**Setting the c-axis phonon-limited electron mobility at 300 K of BeO (wurtzite) through the pressure**

Take BeO (wurtzite). We change its pressure until the c-axis phonon-limited electron mobility at 300 K is 291.83 cm²/(V s), within 8.00 cm²/(V s). The calculations are PBEsol, done in Quantum ESPRESSO. The mobility also draws on other calculations: HSE06 bands from VASP, and GGA electron–phonon couplings from Quantum ESPRESSO. Nothing between the listed points is computed. The available settings are 0, 5, 10 and 20 GPa.

First try: 0 GPa. That gives 455.93 cm²/(V s). With the extreme setting yielding an excessive value in the first run, the remaining candidates all lie on a single side. The subsequent calculation at 10 GPa returns 370.38 cm²/(V s).

Draw a straight line through the last two runs. It hits the target at about 19.2 GPa. The nearest setting we can use is 20 GPa, and it gives 292.64 cm²/(V s). That is close enough to the target. The search took three runs.